AuPdSn8 (C222): the pressure required for a given density

For AuPdSn8 (C222), the pressure was sought at which the density equals 8.658 g/cm³, within 0.050 g/cm³. The answer was obtained from PBE calculations in VASP 6.6.1. The settings at which runs are possible are limited to 0, 2, 4 and 8 GPa.

The first run, at 0 GPa, gave 8.117 g/cm³. It is known that pressure raises the density. With the current value too low, the search was therefore moved to 2 GPa, where 8.399 g/cm³ was found.

A straight line through the last two runs reaches the target at about 3.8 GPa. The nearest available setting, 4 GPa, was run next and gave 8.646 g/cm³. The target of 8.658 g/cm³ is met within the tolerance, so no further runs were needed.